Goal: among 16 crystals that contain antimony, find one whose effective hole mass is 3.031 mₑ, allowing 0.100 mₑ either way. We run LDA in FLEUR for one candidate at a time. Before these calculations, all structures were relaxed with PBEsol.

Here is the band gap of each candidate, taken from earlier calculations.

| candidate | band gap (eV) |
|---|---|
| Mg3SbH3 (Pm-3m) | 1.24 |
| Li2TaSbO6 (R-3) | 3.02 |
| Na2BiSbO6 (R3) | 0.73 |
| SrSb2O6 (P-31m) | 2.85 |
| CaMg2Sb2 (P-3m1) | 0.69 |
| OsSb2 (Pnnm) | 0.32 |
| Al3SbAs2 (P3m1) | 0.55 |
| ZrCoSb (half-Heusler) | 1.08 |
| AlGa3SbP3 (R3m) | 0.41 |
| TaFeSb (half-Heusler) | 0.83 |
| Al3Sb2As (Imm2) | 0.99 |
| Al2SbAs (R3m) | 0.33 |
| Na3Sb (Fm-3m) | 0.37 |
| Li3Sb (Fm-3m) | 0.74 |
| CaSb2O6 (P-31m) | 2.72 |
| Al2GaSbAs2 (I-4m2) | 0.77 |

In earlier results for crystals that contain antimony, the crystals with a larger effective hole mass were mostly the ones with a larger band gap, so we use the band gap to guide the search.

First up is CaMg2Sb2, with an effective hole mass of 0.205 mₑ. Since that falls short, we go for a larger band gap. CaSb2O6, with a band gap of 2.72 eV, gives 3.073 mₑ. This crystal meets the target of 3.031 mₑ within the tolerance, and the search ends.